Which of these 13 crystals of two elements has a volume per atom of 26.932 Å³, within 1.000 Å³? We calculate the volume per atom one candidate at a time with PBE+D3 in CP2K.

Each candidate's mean atomic mass is known in advance, and the list is below.

| candidate | structure | mean atomic mass (u) |
|---|---|---|
| GaN | zinc blende | 41.87 |
| CdSe | rock salt | 95.69 |
| BaO | rock salt | 76.66 |
| MgAg | CsCl type | 66.09 |
| K3Sb | P6_3/mmc | 59.76 |
| Al2Ga | I4/mmm | 41.23 |
| LaAg | CsCl type | 123.39 |
| LiCl | zinc blende | 21.20 |
| BiTe | zinc blende | 168.29 |
| AlCu3 | Cu3Au type | 54.41 |
| CaCd | CsCl type | 76.24 |
| BaLi2 | P6/mmm | 50.40 |
| SiSb2 | Pa-3 | 90.54 |

Earlier results for crystals of two elements show that those with a higher mean atomic mass mostly have a larger volume per atom. We use this to guide the choice. The search opens with SiSb2. Its volume per atom is 25.238 Å³. The result is below the target, so the next pick has a higher mean atomic mass. That is CdSe, with 95.69 u, and it gives 23.024 Å³. Contrary to the rule of thumb, CdSe took us further from the target. Clearly the mean atomic mass doesn't decide everything, and the search goes on. To bring the value up to the target, we chose a crystal with a higher mean atomic mass, namely LaAg at 123.39 u. The result is 27.702 Å³. This is the one we were looking for, found after three runs.